## Reaching a target shortest interatomic distance in GaCuSe2 (chalcopyrite) by varying the uniaxial strain along x

The task is to find the uniaxial strain along x that brings the shortest interatomic distance of GaCuSe2 (chalcopyrite) to 2.407 Å, within 0.001 Å. Each run is a PBEsol calculation in the unnamed plane-wave code. Only the settings 0, +0.75, +1.5, +2.25 and +3 % are open to us.

The first run, at 0 %, gives 2.381 Å. So far the value is too low. We know that stretching a crystal usually moves its atoms apart. The search therefore moves to +1.5 %. The result is 2.394 Å.

The last two runs define a straight line. That line hits the target at roughly +3.00 %. The run at +3 %, the nearest setting, gives 2.407 Å. The result is close enough to 2.407 Å. The search is complete after three runs.